### Tuning the volume per atom of GaP (zinc blende) through the biaxial strain in the (001) plane

The aim of this part of the work was to locate the biaxial strain in the (001) plane for which the volume per atom of GaP (zinc blende) equals 21.77 Å³ within a tolerance of 0.04 Å³. The calculations were carried out with RPBE in Quantum ESPRESSO. Since runs are possible only at -1, 0, +1 and +2 %, the answer is restricted to these values.

We began at -1 %, where the calculation yields 21.06 Å³. It is known that stretching a crystal usually gives it more volume. As the current result was too low, this pointed to 0 % as the next setting, and the run there gave 21.28 Å³. From a linear estimate through the previous two runs, the target should lie at about +2.2 %. The closest setting that can be used is +2 %, and it gives 21.79 Å³. This value lies within the tolerance, so the search was complete after three runs.

The following table reports each of these runs in turn, following the order in which they were performed.

```
strain (%)  volume per atom (Å³)
-1                         21.06
0                          21.28
2                          21.79
```